The search covers 15 crystals of space group R3m. Minimum direct gap is calculated successively with PBE in the unnamed code until a value within 0.090 eV of 0.453 eV is found.

The volume per atom of each candidate is known from earlier calculations:

| candidate | volume per atom (Å³) |
|---|---|
| Be3CdTe2S2 | 21.4 |
| Mg3AlGaO6 | 11.2 |
| K4ZnAsP | 36.2 |
| GaSb3As4 | 35.3 |
| Al2Ga3AsP4 | 21.4 |
| ZnCd3Se3S | 27.1 |
| Sn4SeS7 | 24.9 |
| YAlGa2N4 | 10.7 |
| Al7As6P | 23.1 |
| HfSi7C8 | 11.2 |
| ScInCdO4 | 14.1 |
| HfSi4C5 | 11.5 |
| Al2O3 | 9.3 |
| CaMg2HgO4 | 12.1 |
| Mg2Zn3Te3Se2 | 28.6 |

The choice of the next candidate follows a trend seen in earlier results for crystals of space group R3m: a larger volume per atom mostly comes with a smaller minimum direct gap.

For Al2Ga3AsP4, the first candidate, the calculation gives 1.333 eV. This is too high, so a crystal with a larger volume per atom is next: Mg2Zn3Te3Se2, with 28.6 Å³. It gives 0.685 eV. Above target. A candidate with a larger volume per atom is taken: GaSb3As4, volume per atom = 35.3 Å³, giving 0.392 eV. This is the crystal being searched for, and the search ends.